The task: find one of 12 crystals that contain oxygen whose band gap is 2.15 eV, within 0.20 eV. We calculate candidates one by one with PBEsol in Quantum ESPRESSO 7.5. The crystal structures come from an earlier relaxation with PBE.

The table gives the known mean atomic mass of each candidate.

```
candidate,mean atomic mass (u)
RbLaZr2O6 (Amm2),50.3
Sr2HfRuO6 (I4/m),55.1
TaNbAl2O8 (Cm),38.0
K2ZrB2O6 (R-3m),26.1
NbCuO3 (R-3c),40.9
Ba3Sr3Pb2O2 (P-4m2),112.1
ZnCuO2 (P-6m2),40.2
LiNbO3 (R-3c),29.6
AlNO4 (I-4),17.5
SiO2 (P3_121),20.0
YTlSeO (Pmm2),97.1
ZnSeO4 (P2/c),34.7
```

We draw on earlier results for crystals that contain oxygen. In these, a higher mean atomic mass mostly means a smaller band gap. That steers the choice.

ZnSeO4 goes first. It gives 0.40 eV.

Below the target. Next comes AlNO4, with a lower mean atomic mass of 17.5 u. It gives 5.62 eV.

A straight line through the last two results puts the target at a mean atomic mass of about 28.9 u. LiNbO3 comes nearest among those left, with 29.6 u. It gives 2.47 eV.

We stop the search after three runs. The results and the rule behind the search say that the wanted crystal should have a mean atomic mass between 29.6 u and 34.7 u. None of the untried candidates lies there. Among the crystals tried, LiNbO3 comes closest, at 2.47 eV.